# Screening of crystals of three elements for a given density of states near the Fermi level

The aim was to find which of 8 crystals of three elements has a density of states near the Fermi level of 0.419 states/eV per atom, within 0.020 states/eV per atom. Candidates were calculated one after another using MVS in VASP 6.6.1. Structural relaxation was carried out earlier with a separate method, PBEsol. Each candidate is listed below with its known mean atomic mass.

```
candidate,structure,mean atomic mass (u)
CrCo2Ge,Heusler,60.62
FeNiPd2,P4/mmm,81.84
CaCo2Si2,I4/mmm,42.82
Cu3SbS4,P-43m,55.08
Co2AuSn,P4/mmm,108.39
Mn2CdCo,F-43m,70.30
MgMn2Co,F-43m,48.28
YFe2Ge2,I4/mmm,69.17
```

Among crystals of three elements, a higher mean atomic mass mostly goes with a higher density of states near the Fermi level, according to earlier results. We use this to guide the search. For the first candidate, YFe2Ge2, the density of states near the Fermi level came out as 0.672 states/eV per atom. The value was too high. The next candidate, MgMn2Co, has a lower mean atomic mass of 48.28 u, and it gave 0.953 states/eV per atom. The value for MgMn2Co moved away from the target, which the rule of thumb did not predict. Other factors besides the mean atomic mass are involved. With the result above the target, we turned to CaCo2Si2, whose mean atomic mass of 42.82 u is lower. It yielded 0.428 states/eV per atom. After three runs, CaCo2Si2 gave 0.428 states/eV per atom, which meets the target of 0.419 states/eV per atom.